**InN (rock salt): finding the share of In replaced by Sc that gives a chosen transverse speed of sound**

Using PET-OMAD-S in UPET 0.3.1, I searched for the share of In replaced by Sc that brings the transverse speed of sound of InN (rock salt) to 6.1 km/s, within 0.1 km/s. Runs can be done at 0, 25, 50, 75 and 100 % and at no other setting.

My first run was at 0 %. It gave 3.4 km/s.

The first run, made at the limit of the available settings, produced a value that was too low. All remaining candidates therefore lay on one side of it, and of these I took 25 %, which gave 3.8 km/s.

The value moved the right way, not far enough. At 50 %, further on, I got 4.2 km/s.

That moved toward the target without reaching it. I continued to 75 % and got 5.0 km/s.

The last step went the right way but not far enough, so I went on to 100 %. It gave 6.1 km/s.

Since this lies within the tolerance, no further runs were needed. The search took five runs in total.

Here is the complete list of runs, in the sequence in which I made them:

| share replaced (%) | transverse speed of sound (km/s) |
|---|---|
| 0 | 3.4 |
| 25 | 3.8 |
| 50 | 4.2 |
| 75 | 5.0 |
| 100 | 6.1 |